Which of 10 crystals that contain tungsten has a density of states near the Fermi level of 0.5 states/eV per atom, within 0.1 states/eV per atom? The density of states near the Fermi level is calculated with LDA in SIESTA, one candidate at a time. Prior to these calculations, all structures had been relaxed with PBEsol. For every candidate the mean atomic mass is known beforehand. It is given below.

```json
[
  {"candidate": "WB2", "structure": "R-3m", "mean atomic mass (u)": 68},
  {"candidate": "W7Mo", "structure": "P-4m2", "mean atomic mass (u)": 173},
  {"candidate": "W2Mo", "structure": "Fmmm", "mean atomic mass (u)": 155},
  {"candidate": "TaWSi4", "structure": "P4/mmm", "mean atomic mass (u)": 80},
  {"candidate": "Ta2W", "structure": "Fmmm", "mean atomic mass (u)": 182},
  {"candidate": "WSiO4", "structure": "Cmmm", "mean atomic mass (u)": 46},
  {"candidate": "VWCN", "structure": "P3m1", "mean atomic mass (u)": 65},
  {"candidate": "NbWSe4", "structure": "Cmmm", "mean atomic mass (u)": 99},
  {"candidate": "NbWO4", "structure": "Cmmm", "mean atomic mass (u)": 57},
  {"candidate": "InW3", "structure": "Fm-3m", "mean atomic mass (u)": 167}
]
```

The selection was guided by earlier results for crystals that contain tungsten, according to which those with a higher mean atomic mass mostly have a higher density of states near the Fermi level.

For TaWSi4, taken first, the density of states near the Fermi level is found to be 0.2 states/eV per atom.

To raise the value, W2Mo is calculated (mean atomic mass 155 u, higher): 0.5 states/eV per atom.

The crystal sought is therefore this one. No further candidates were examined.